Sifting through films that contain gallium for a given ionisation energy

Calculations with vdW-DF2 in SIESTA 5.4.2 are made one candidate at a time, to find which of 9 films that contain gallium has an ionisation energy of 5.98 eV, within 0.05 eV. Structural relaxation was done beforehand, with PBEsol.

As a starting point, here is the band gap of each candidate from earlier calculations.

```
candidate          crystal structure    film  band gap (eV)
GaInP2(110)                    I-42d   6.0 Å           0.70
GaN(10-10)                  wurtzite   5.5 Å           1.88
AlGaInN3(11-20)                 P3m1   4.9 Å           0.77
GaAgSe2(110)                   I-42d   8.4 Å           1.42
GaInSbAs(11-20)                  R3m  10.8 Å           0.51
Al2Ga2InP5(11-20)                R3m   7.8 Å           1.50
GaInN2(11-20)                   P3m1   5.0 Å           0.55
Ga2O3(100)                      C2/m   6.0 Å           2.12
InGaZnO4(11-20)                  R3m   6.6 Å           1.65
```

For films that contain gallium, earlier calculations suggest that the ionisation energy is mostly higher when the band gap is larger. The choice of candidates follows that trend.

The search starts with GaInSbAs(11-20), which gives 4.76 eV. Since the value is below the target, Al2Ga2InP5(11-20) follows, its band gap of 1.50 eV being larger. It returns 5.61 eV. Joining the last two results with a straight line points to a band gap of roughly 1.93 eV. That makes GaN(10-10), with 1.88 eV, the next choice. It returns 5.95 eV. This is the crystal the search was looking for, found after three runs.